The target is a volume per atom of 9.92 Å³, within 0.30 Å³. The candidates are 13 crystals that contain molybdenum. They are calculated one after the other with SevenNet-l3i5 in SevenNet.

The mean atomic mass is known for every candidate. It is given below:

| candidate | mean atomic mass (u) |
|---|---|
| TiAlCo8Mo2 (P3m1) | 61.52 |
| RuMo (P-3m1) | 98.51 |
| TiMoN2 (P4/mmm) | 42.96 |
| TaMoN (P4/nmm) | 96.97 |
| ZrMoSe8 (P422) | 81.89 |
| TiMoC2 (Pmm2) | 41.96 |
| Cr2MoN3 (P-62m) | 40.33 |
| TiNbCo8Mo2 (P3m1) | 67.01 |
| CoNi2Mo (F-43m) | 68.07 |
| MoTeO6 (P4cc) | 39.94 |
| TaWMo2As4 (Pmm2) | 107.05 |
| HfMoN (P3m1) | 96.15 |
| ZrCo4Mo (F-43m) | 70.48 |

We rely on a trend seen in crystals that contain molybdenum. There, the volume per atom is mostly larger when the mean atomic mass is higher. The trend applies only to crystals that contain molybdenum.

For the first candidate, CoNi2Mo, the volume per atom is 12.00 Å³. Too high. Next comes TiAlCo8Mo2, whose mean atomic mass is lower at 61.52 u. Its result is 12.11 Å³. With TiAlCo8Mo2, the value went the wrong way. The mean atomic mass alone does not decide the outcome. We go on. Since the result is too high, the next choice is TiMoN2, with a lower mean atomic mass of 42.96 u. The calculation gives 9.92 Å³. The result matches the target within the tolerance. The search ends with this crystal after three runs.